Target: a minimum direct gap of 1.127 eV for RbZn4As3 (P4/mmm), within 0.020 eV. Setting to vary: biaxial strain in the (001) plane. Each value is calculated with PBE0 in the unnamed plane-wave code. The structures used here come from an earlier relaxation with PBE. Runs are possible only at -1.5, -0.75, 0 and +0.75 %.

We start at 0 %. The result is 1.238 eV. Too high. With one point the direction is unclear. A second run at -0.75 % gives 1.337 eV. Draw a straight line through the last two points. It hits the target near +0.84 %. The next run is at +0.75 % and gives 1.131 eV. Close enough. The search stops after three runs.

The table sums up the runs. The rows follow the order of calculation.

| strain (%) | minimum direct gap (eV) |
|---|---|
| 0 | 1.238 |
| -0.75 | 1.337 |
| 0.75 | 1.131 |